This entry searches 12 crystals of space group R3m for a Debye temperature of 738.38 K within 20.00 K, calculating one candidate at a time by PET-OMAD-S+D3(BJ) in UPET 0.3.1.

Known beforehand is the mean atomic mass of each candidate. It is listed here.

| candidate | mean atomic mass (u) |
|---|---|
| Sc2AlIn2N5 | 41.66 |
| Ga5As4P | 67.93 |
| Y2ScGaN4 | 43.56 |
| Y2Sc2AlN5 | 36.47 |
| Si4SnC5 | 29.11 |
| Al4Ga3As6N | 55.76 |
| Cd5Te2Se2S | 100.73 |
| Al7Sb2As5 | 57.64 |
| Al4B3As6N | 43.14 |
| Al2Ga3As2P3 | 50.59 |
| AsPTe2Se | 88.01 |
| Sc2GaIn2N5 | 45.93 |

The choice is guided by a trend seen earlier for crystals of space group R3m. Where the mean atomic mass is higher, the Debye temperature is mostly lower. A first calculation, for Cd5Te2Se2S, gives a Debye temperature of 166.75 K. That is too low, so I turn to a crystal with a lower mean atomic mass: Y2ScGaN4, whose mean atomic mass is 43.56 u. It gives 556.87 K. Too low. I therefore pick Si4SnC5, whose mean atomic mass is lower at 29.11 u, and obtain 850.28 K. Drawing a straight line through the two latest results, I expect the target at a mean atomic mass of roughly 34.62 u. Among those left, Y2Sc2AlN5, at 36.47 u, is nearest, and I obtain 741.32 K. This run settles the question. Y2Sc2AlN5 has a value of 741.32 K.